This experiment searches 12 crystals that contain phosphorus for a maximum zone-centre phonon frequency without LO shift of 750.88 cm⁻¹, with a tolerance of 20.00 cm⁻¹. The maximum zone-centre phonon frequency without LO shift of each candidate is obtained separately with LDA in Quantum ESPRESSO. The table below lists the mean nearest-neighbour distance of each candidate, taken from earlier calculations.

| candidate | structure | mean nearest-neighbour distance (Å) |
|---|---|---|
| RuP2 | Pnnm | 2.26 |
| GaBP2 | P-4m2 | 2.09 |
| Ba2PCl | R-3m | 3.16 |
| Ga2BP3 | P3m1 | 2.14 |
| Al2PN | P3m1 | 2.02 |
| SrRh2P2 | I4/mmm | 2.50 |
| Al2PN | R3m | 2.01 |
| K4CdP2 | R-3m | 2.84 |
| B2PN | P-6m2 | 1.67 |
| GaP | wurtzite | 2.33 |
| In2AsP | I-42d | 2.55 |
| AlGa2SbP2 | P3m1 | 2.38 |

Earlier results for crystals that contain phosphorus show that those with a larger mean nearest-neighbour distance mostly have a lower maximum zone-centre phonon frequency without LO shift. This guides the choice of candidates.

The search starts with Al2PN (P3m1), which gives 653.23 cm⁻¹. Below target. Next: Al2PN (R3m), smaller mean nearest-neighbour distance (2.01 Å). Result: 654.80 cm⁻¹. The result falls short of the target. The next candidate therefore has a smaller mean nearest-neighbour distance: B2PN (1.67 Å), which gives 1365.78 cm⁻¹. No crystal was found to meet the target of 750.88 cm⁻¹. According to the rule governing the search and the values obtained so far, the required mean nearest-neighbour distance lies between 1.67 Å and 2.01 Å, and none of the untried candidates lies within that span. Closest recorded value: 654.80 cm⁻¹, for Al2PN (R3m).